Calculations with SevenNet-0 in SevenNet are used to determine the biaxial strain in the (111) plane at which the strain normal to the plane of BN (zinc blende) equals 0.232 %, within 0.040 %. The settings at which a calculation may be performed are restricted to -1, -0.5, +0.5 and +1 %.

A starting value of -0.209 % is obtained at +0.5 %.
The next setting is fixed by the observation that a crystal that is stretched in a plane usually gets thinner across it. As the present value is too low, the run is made at -1 %. It gives 0.422 %.
A straight line through the last two runs reaches the target at about -0.55 %. The nearest available setting is -0.5 %, which gives 0.211 %.
This value is accepted, as it lies within the tolerance of the target.